### Finding the strain along [001] under uniaxial stress that gives GaInN2 (P-4m2) the right volume per atom

The aim here is to find the strain along [001] under uniaxial stress at which the volume per atom of GaInN2 (P-4m2) reaches 13.471 Å³, within 0.008 Å³. Calculations with PBEsol in VASP 6.6.1 provide the answer. Runs are available at 0, +1.5, +3 and +4.5 % and at no other settings.

To begin with, a run at 0 % gives 13.314 Å³.

It is known that stretching a crystal usually gives it more volume. Since the value found so far is too low, the search shifts accordingly to +1.5 %, where the result is 13.362 Å³.

A linear estimate from the last two runs points to roughly +4.9 %, so the next run uses the nearest available setting, +4.5 %, and yields 13.467 Å³.

The result sits close enough to the target to count as a hit, and the search finishes after three runs.